# SiO2 (C222_1): adjusting the biaxial strain in the (001) plane to obtain a set band gap

For SiO2 (C222_1), the biaxial strain in the (001) plane was varied to bring the band gap to 5.494 eV, within 0.005 eV. Each run was a PBE calculation in the unnamed plane-wave code. We were able to run the calculations at -2, -1, 0, +1 and +2 % and at no other settings.

The first run, at -2 %, gave 5.563 eV.

The value from the first run was too high, and that run had been made at one end of the range of settings. This left only settings on one side, and of these 0 % was run next, giving 5.518 eV.

From a straight line through the two most recent runs, the target lay at about +1.1 %. The next run was made at +1 %, the nearest available setting, and gave 5.496 eV.

This met the target of 5.494 eV within the tolerance, so the search was complete.

The table below gives every run that was made, in the order in which it was done.

| strain (%) | band gap (eV) |
|---|---|
| -2 | 5.563 |
| 0 | 5.518 |
| 1 | 5.496 |